Finding the biaxial strain in the (001) plane that gives HfPtSi2 (Pmn2_1) a chosen volume per atom

Below, the biaxial strain in the (001) plane is varied for HfPtSi2 (Pmn2_1) until its volume per atom lies within 0.02 Å³ of 15.22 Å³. The calculations were done in UPET with PET-OMAD-S. Keep in mind that runs exist for -3.6, -2.4, -1.2 and 0 % only.

The first run, at -3.6 %, gives 14.78 Å³. Given that the value is too low and that stretching a crystal usually gives it more volume, the appropriate next setting is -1.2 %. It yields 15.04 Å³. Drawing a straight line through the last two results, we expect the target at about +0.5 %. The run at 0 %, the nearest setting we can use, gives 15.21 Å³. That is close enough to the target of 15.22 Å³, and the search ends after three runs.

All runs mentioned above appear in the table below, listed in the order in which they were made.

| strain (%) | volume per atom (Å³) |
|---|---|
| -3.6 | 14.78 |
| -1.2 | 15.04 |
| 0 | 15.21 |